The search covers 8 crystals of two elements. Sought: a band gap of 2.35 eV within 0.08 eV, calculated with PBE in ABINIT 10.8.3, one candidate per run.

Candidates with their known mean atomic mass:

```
candidate     structure  mean atomic mass (u)
NbC         zinc blende                  52.5
ZrN           NiAs type                  52.6
K2Se       antifluorite                  52.4
AlSb           wurtzite                  74.4
RuMo               R-3m                  98.5
TaV              P2_1/m                 115.9
ZnS         zinc blende                  48.7
SeO2           P4_12_12                  37.0
```

The choice of candidate relies on earlier results for crystals of two elements, in which a higher mean atomic mass mostly came with a smaller band gap.

First run on TaV: 0.00 eV. Being below the target, this result points to a crystal with a lower mean atomic mass. NbC, whose mean atomic mass is 52.5 u, gives 0.00 eV. A lower mean atomic mass should raise the result. Candidate SeO2 (37.0 u) gives 2.39 eV. The target was 2.35 eV, and this crystal meets it. Search stopped after three runs.